Matching a target band gap within a set of crystals that contain germanium

We search 11 crystals that contain germanium for a band gap of 2.0 eV, within 0.1 eV, and calculate the band gap for one candidate at a time with LDA in GPAW. For the geometry, we rely on a prior relaxation with PBEsol. We already know the mean atomic mass of all candidates, as the following table shows.

| candidate | structure | mean atomic mass (u) |
|---|---|---|
| K2Hg3Ge2S8 | C2 | 72 |
| SiGe | P-6m2 | 50 |
| GePbBi2Te5 | P1 | 148 |
| Si5GeN8 | I-4 | 23 |
| Zr3GeO8 | P-4m2 | 40 |
| SiGe3O8 | C2/m | 31 |
| Ca2GeSn3O6 | Cm | 50 |
| Si5Ge | P2/m | 36 |
| Ba2GeTe3 | P-3m1 | 122 |
| Cs2Ge2Br3Cl3 | P-4m2 | 76 |
| NbGe2Sn | P-4m2 | 89 |

For crystals that contain germanium, earlier results link a higher mean atomic mass to a smaller band gap in most cases, and this guides the choice.

1. Our first calculation treats K2Hg3Ge2S8 and gives a band gap of 1.3 eV.
2. Since the last value is too low, the next candidate is Zr3GeO8, with a lower mean atomic mass of 40 u. We obtain 1.0 eV.
3. Instead of approaching the target, the result for Zr3GeO8 moves away from it. So the mean atomic mass is only part of the picture, and we carry on. To raise the result, we look for a crystal with a lower mean atomic mass. SiGe3O8, at 31 u, gives 2.0 eV.

That is close enough to 2.0 eV, and the search ends with this crystal.